### Controlling the maximum zone-centre phonon frequency without LO shift of Si2GeSn (Pm) with the biaxial strain in the (010) plane: a worked exercise

We want the biaxial strain in the (010) plane at which Si2GeSn (Pm) has a maximum zone-centre phonon frequency without LO shift of 441.5 cm⁻¹. A deviation of up to 2.0 cm⁻¹ is acceptable. The calculations use r2SCAN in the unnamed plane-wave code. Runs are possible only at the settings 0, +1.5, +3 and +4.5 %.

We begin at 0 %. The result is 458.6 cm⁻¹. The first setting lies at the end of the range. Its value is too high. So the search continues on the one side that is left, with +3 %. This gives 425.9 cm⁻¹. A straight line through the last two runs reaches the target at about +1.6 %. The nearest available setting is +1.5 %. It gives 442.8 cm⁻¹. That is close enough to 441.5 cm⁻¹. No further run is needed.